Problem: for ZnCd2S3 (I-4m2), which biaxial strain in the (001) plane brings the mean nearest-neighbour distance to 2.4600 Å within 0.0020 Å? Each trial is an AM05 calculation in SIESTA. The search is restricted to -3, -1.5, 0, +1.5 and +3 %, since no other settings can be run.

At 0 %, the first run gives 2.4520 Å. The value is too low. We know that stretching a crystal usually moves its atoms apart, so +3 % is the setting to try, and it yields 2.4710 Å. By a straight line through the last two runs, the target lies at about +1.3 %. Running +1.5 %, the closest available, yields 2.4614 Å. This is within the tolerance, and the search stops here, after three runs.

The table below collects each run in turn, from first to last.

| strain (%) | mean nearest-neighbour distance (Å) |
|---|---|
| 0 | 2.4520 |
| 3 | 2.4710 |
| 1.5 | 2.4614 |